### Li4NCl (R-3m): setting the minimum direct gap by biaxial strain in the (0001) plane

The task for Li4NCl (R-3m) is to find the biaxial strain in the (0001) plane that brings its minimum direct gap to 1.797 eV, within 0.005 eV, using rev-vdW-DF2 calculations in CP2K. Of all possible settings, only -1, -0.5, 0, +0.5 and +1 % can be used in a run.

Starting point -1 % yields 1.871 eV. With the starting run at the edge of the range and its value too high, all remaining candidates lie on one side. Result for -0.5 %: 1.847 eV.

Fitting a straight line to the last pair of runs points to about +0.54 %. At +0.5 %, the nearest setting on offer, the result is 1.796 eV. This meets the tolerance. Search finished.

The table below collects every run so far, in order of execution.

| strain (%) | minimum direct gap (eV) |
|---|---|
| -1 | 1.871 |
| -0.5 | 1.847 |
| 0.5 | 1.796 |